## Search among crystals of space group P-6m2 for a target shear modulus

Among 10 crystals of space group P-6m2, one with a shear modulus of 156.00 GPa is sought. The tolerance is 6.00 GPa. Calculations use PET-OMat-S in UPET and cover one candidate per run.

Known values of the mean nearest-neighbour distance from earlier calculations are listed for all candidates.

```
candidate    mean nearest-neighbour distance (Å)
Ta2Nb2CrN5                                 2.197
TaCo6W                                     2.500
ScVInC                                     2.364
Fe6Si3GeSn2                                2.419
ScZrInC                                    2.526
Ta4Cr3WN8                                  2.131
La2Co2I                                    2.839
HfCrN2                                     2.112
Cu2SnSb                                    2.631
VIn2CS                                     2.447
```

Earlier results cover crystals of space group P-6m2. Within this group, the shear modulus is mostly lower when the mean nearest-neighbour distance is larger. This trend guides the next choice. VIn2CS is calculated first. It gives 22.75 GPa. Since the value is too low, HfCrN2 follows. Its mean nearest-neighbour distance of 2.112 Å is smaller. The calculation gives 153.53 GPa. The condition is fulfilled by this crystal. No further candidates are examined.